**Finding the strain along [001] under uniaxial stress that gives BaO2 (I4/mmm) a target band gap**

The goal is a band gap of 2.151 eV, within 0.004 eV, for BaO2 (I4/mmm), and the setting we vary is the strain along [001] under uniaxial stress. All runs use PBEsol in Quantum ESPRESSO 7.5. Only the settings -0.75, 0, +0.75 and +1.5 % are available for runs, so the search is limited to these.

The search begins at +0.75 %, where the value is 2.122 eV. That is below the target. To see which way the value moves, we also ran at -0.75 % and obtained 2.066 eV. A linear estimate based on the last two runs suggests about +1.53 %, so the next run is at +1.5 %, which comes out at 2.149 eV. The result is within the tolerance, which completes the search after three runs.